## Effective hole mass screening of sheets that contain hafnium against a target value

The aim is to find which of 10 sheets that contain hafnium has an effective hole mass of 0.52 mₑ, to within 0.01 mₑ. The effective hole mass is calculated for one candidate at a time with GLLB-SC in GPAW. Prior to these calculations, all structures had been relaxed using PBE+D3(BJ).

The candidates and their minimum direct gap, as obtained in earlier calculations, are tabulated below.

| candidate | form | minimum direct gap (eV) |
|---|---|---|
| HfS2 | 5 layers | 2.86 |
| ZrHfS4 | single layer | 2.27 |
| HfS3 | single layer | 2.11 |
| HfSe2 | single layer | 2.25 |
| ZrHfSe2S2 | single layer | 1.46 |
| Hf3SeS5 | 2 layers | 1.96 |
| ZrHfSe4 | 2 layers | 0.99 |
| ZrHf3S8 | 2 layers | 2.17 |
| HfNCl | single layer | 3.83 |
| HfSnSe4 | single layer | 1.76 |

Previous results show a tendency, within sheets that contain hafnium, for a larger minimum direct gap to go with a larger effective hole mass. This informs the order in which candidates are examined. A first calculation, for HfS2, returns 3.79 mₑ. Since the result is above the target, ZrHfSe4 is chosen next for its smaller minimum direct gap of 0.99 eV. Its result is 0.22 mₑ. Linear estimate from the last two results: minimum direct gap about 1.15 eV. Closest remaining candidate: ZrHfSe2S2, at 1.46 eV. Result: 0.23 mₑ. The value falls short of the target, so the next candidate should have a larger minimum direct gap. Hf3SeS5, at 1.96 eV, gives 0.28 mₑ. Since the result is below the target, HfS3 is chosen next for its larger minimum direct gap of 2.11 eV. Its result is 0.52 mₑ. This is the crystal that was sought, and the search ends here.